Finding a match in maximum zone-centre phonon frequency without LO shift among crystals of three elements

Among 12 crystals of three elements, I looked for one with a maximum zone-centre phonon frequency without LO shift of 419.2 cm⁻¹, give or take 30.0 cm⁻¹. Each candidate was calculated separately with SevenNet-0 in SevenNet. For each candidate, the volume per atom is already available from earlier calculations:

```
candidate,structure,volume per atom (Å³)
AlCu4Si,P-6m2,12.5
HfGeN2,P4/mmm,11.8
AlGaO3,I4/mcm,9.9
Mg3ZnSe4,Cmmm,20.6
Fe2Ni5Rh,Pmmm,11.5
Al3Sb2P,I-4m2,26.5
Nb6PC5,P-31m,12.3
La3ScIn4,I4mm,29.2
Ge2SnTe3,I4/mmm,29.0
Ba3Sn2O7,I4/mmm,16.1
TaCo2Ru,P4/mmm,13.1
ZrSiO4,I4_1/amd,11.3
```

For crystals of three elements, earlier results suggest that those with a larger volume per atom mostly have a lower maximum zone-centre phonon frequency without LO shift. That helps narrow down which candidate to try.

First up: AlCu4Si, with a maximum zone-centre phonon frequency without LO shift of 315.7 cm⁻¹.

The value falls short, so the search moves to a smaller volume per atom. AlGaO3, with 9.9 Å³, comes out at 1188.4 cm⁻¹.

The linear estimate from the last two results is a volume per atom of about 12.2 Å³. Nb6PC5 comes closest among those left, with 12.3 Å³, and gives 642.7 cm⁻¹.

After three runs, I have to report that the search came up empty. The results and the search rule both point to a volume per atom somewhere between 12.3 Å³ and 12.5 Å³, and there's no untried candidate in that interval. AlCu4Si's value of 315.7 cm⁻¹ was the nearest we got.